Progress on screening crystals that contain caesium by minimum direct gap

This search goes through 12 crystals that contain caesium looking for a minimum direct gap of 3.283 eV, within 0.080 eV. We run PBEsol in GPAW 26.7.0 on one candidate at a time. From previous calculations we know the formation energy for every candidate. Here they are:

\begin{tabular}{lrr}
\hline
candidate & structure & formation energy (eV/atom) \\
\hline
CsBiF6 & R-3 & -2.25 \\
Cs2PdBr3Cl & Amm2 & -1.37 \\
Cs4PdPtC4 & P-3m1 & 0.01 \\
CsMg4P3 & P4/mmm & -0.66 \\
Cs2Te & P6\_3/mmc & -1.00 \\
Cs2GeSnI6 & P4/m & -1.09 \\
CsNaPb2Cl6 & P4/mmm & -1.40 \\
Cs2GeSnCl6 & Pm & -1.45 \\
CsLaSe2 & R-3m & -1.79 \\
CsICl2 & R-3m & -1.27 \\
CsCu2I3 & Cmcm & -0.78 \\
Cs3TaO8 & I-42m & -1.50 \\
\hline
\end{tabular}

Among crystals that contain caesium, a higher formation energy has mostly gone with a smaller minimum direct gap in earlier results, so that is our guide here.

Starting with CsNaPb2Cl6, we get a minimum direct gap of 1.779 eV.

The value is too low, so we went for CsLaSe2, which has a lower formation energy of -1.79 eV/atom. It gives 2.319 eV.

The result is below the target, so the next pick has a lower formation energy. That is CsBiF6, with -2.25 eV/atom, and it gives 3.326 eV.

With that, we have found the crystal we wanted, and no further candidates need checking.